We seek the biaxial strain in the (001) plane for which the calculated band gap of ZnGeN2 (Pna2_1) equals 3.032 eV within 0.020 eV. All runs use HSE06@PBE in GPAW. All calculations used structures previously relaxed with PBEsol. Runs can be carried out at -3, -1.5, 0, +1.5 and +3 %, and at no other setting.

At 0 %, the starting point, the result is 3.169 eV.
The value is above the target. Since a single point gives no direction, a second run follows at -1.5 %. It gives 3.227 eV.
A straight line through the last two points puts the target near +3.5 %. We run at +3 %, the nearest available setting, and obtain 2.819 eV.
With the target enclosed by the runs at 0 % and +3 %, we run at +1.5 %, which lies between them, and obtain 3.041 eV.
This is within the tolerance, so the search ends.